We search for the strain along [11-20] under uniaxial stress at which the volume per atom of GaInSbP (R3m) reaches 27.06 Å³ within 0.02 Å³, computing each run with PBEsol in VASP. We restrict the calculations to the settings -1.5, 0, +1.5 and +3 %, since the setup admits no others.

We begin with a run at +1.5 %. It gives 27.20 Å³. So far the value is too high. We know that stretching a crystal usually gives it more volume. The next run therefore uses 0 % and returns 27.06 Å³. This is close enough to the target of 27.06 Å³, and the protocol ends after two runs.